At what strain along [001] under uniaxial stress does BaNaTiBiO6 (F-43m) have a volume per atom of 13.55 Å³, to within 0.02 Å³? I find out with calculations in GPAW 26.7.0, using PBE. Calculations can be done at -2, -1, 0, +1 and +2 % and at no other settings.

Beginning with 0 %, I get 13.70 Å³.

I next try -2 %, because the current value is too high and stretching a crystal usually gives it more volume. The run gives 13.54 Å³. This result lies close enough to 13.55 Å³, and the search ends after two runs.